This section describes how I searched for the biaxial strain in the (0001) plane at which the mean nearest-neighbour distance of Ni3TeO6 (R3) equals 1.9964 Å within 0.0010 Å, with calculations at the SevenNet-0 level in SevenNet. Only -2, -1, 0, +1 and +2 % can be used as settings.

At 0 %, the first calculation yields 1.9894 Å.

At this point the result was too low. It is known that stretching a crystal usually moves its atoms apart, so the next run used +2 % and gave 2.0031 Å.

A linear estimate from the last two points gives about +1.0 %, so I chose the nearest available setting, +1 %. This yields 1.9959 Å.

This falls within the tolerance, which ends the search after three runs.